Target uniaxial stress for WMoTe4 (C2/m) and the strain along [001] under uniaxial stress that yields it

This entry searches for the strain along [001] under uniaxial stress at which WMoTe4 (C2/m) has a uniaxial stress of 2.0 GPa, within 0.2 GPa. All runs use rev-vdW-DF2 in VASP. Runs are available only at -1.6, -0.8, +0.8 and +1.6 %.

The first run is at +0.8 %. It gives 0.9 GPa. So far the value is too low. The search moves to +1.6 % because more stretching needs more tensile stress. Result: 1.9 GPa. This is within the tolerance. The search ends.